At which biaxial strain in the (001) plane does the Fermi velocity of NbGa3 (I4/mmm) reach 3.545 ×10⁵ m/s, within 0.020 ×10⁵ m/s? To answer this I ran calculations with PBEsol in the unnamed plane-wave code. Please keep in mind that the runs are restricted to -1.5, -0.75, 0, +0.75 and +1.5 %.

The starting point was +1.5 %, where the result was 3.361 ×10⁵ m/s.

+0.75 % was tried next, because the first run, made at the end of the range of settings, gave a value that was too low and left candidates on one side only. It gave 3.425 ×10⁵ m/s.

A linear estimate from the last two runs places the target at about -0.66 %. I ran the nearest available setting, -0.75 %, and obtained 3.609 ×10⁵ m/s.

The last two runs, joined by a straight line, suggest about -0.23 %. At 0 %, the nearest setting available, the result was 3.503 ×10⁵ m/s.

No setting meets the requirement. The target of 3.545 ×10⁵ m/s lies between the results for -0.75 % and 0 %, which are neighbouring settings, but neither result is within the tolerance. The closer of the two is 0 %, with 3.503 ×10⁵ m/s. A straight line between the two results reaches 3.545 ×10⁵ m/s at about -0.30 %.